## Finding the biaxial strain in its plane that gives SrZrTe6 (single layer) a chosen density of states near the Fermi level

The task is to find the biaxial strain in its plane at which the density of states near the Fermi level of SrZrTe6 (single layer) reaches 0.437 states/eV per atom, within 0.006 states/eV per atom. Calculations with PBE in CP2K answer it. Settings are fixed in advance. They are 0, +1.2, +2.4 and +3.6 %, and runs are possible at these only.

At 0 %, the first calculation gives 0.402 states/eV per atom.
No setting lies past the one used first. That first value was too low. The search can therefore move in one direction only. It moves to +2.4 %, which gives 0.476 states/eV per atom.
A linear estimate from the last two runs points to about +1.1 %. The closest setting that can be used is +1.2 %. The result there is 0.437 states/eV per atom.
This run at +1.2 % gives 0.437 states/eV per atom. That is close enough to 0.437 states/eV per atom. The search ends here.